At what biaxial strain in the (001) plane does the mean nearest-neighbour distance of SnPb3O4 (I4mm) reach 2.2880 Å, to within 0.0020 Å? Calculations with rev-vdW-DF2 in Quantum ESPRESSO 7.5 answer the question. Any answer has to come from a short list, since runs are available at -2.4, -1.2, 0, +1.2 and +2.4 % and nowhere in between.

Starting at 0 %, we obtain 2.2655 Å. Because stretching a crystal usually moves its atoms apart, a value that is too low points towards +1.2 %. Running that setting yields 2.2762 Å.

Drawing a straight line through the two most recent results puts the target near +2.5 %. We run at +2.4 %, the closest setting on offer, and get 2.2868 Å. That lies within the tolerance, and no further runs are needed.